Here is the search for an electronic permittivity of 5.430, within 0.100, among 11 crystals of space group P4/mmm. The electronic permittivity was calculated for one candidate at a time, with PBE in Quantum ESPRESSO. Here are the band gaps of the candidates, as known from previous calculations:

\begin{tabular}{lr}
\hline
candidate & band gap (eV) \\
\hline
Mg3ZnO4 & 2.49 \\
ScHF2 & 3.06 \\
BaSrTi2O6 & 1.80 \\
Rb2IBr & 3.26 \\
RbNaH2 & 2.06 \\
K2IBr & 3.12 \\
Cs2BrCl & 4.48 \\
Li2ICl & 4.62 \\
NaLiH2 & 3.72 \\
Ag2BrCl & 0.63 \\
NaLiCl2 & 5.40 \\
\hline
\end{tabular}

Past results for crystals of space group P4/mmm show the band gap and electronic permittivity moving in opposite directions for the most part, with a larger band gap generally meaning a lower electronic permittivity. That shaped the order of the search. For Rb2IBr, the first candidate, the electronic permittivity came out as 2.997. With the result too low, I turned to Ag2BrCl, which has a smaller band gap (0.63 eV), and obtained 5.449. So this is the crystal in question, and the search ended after two runs.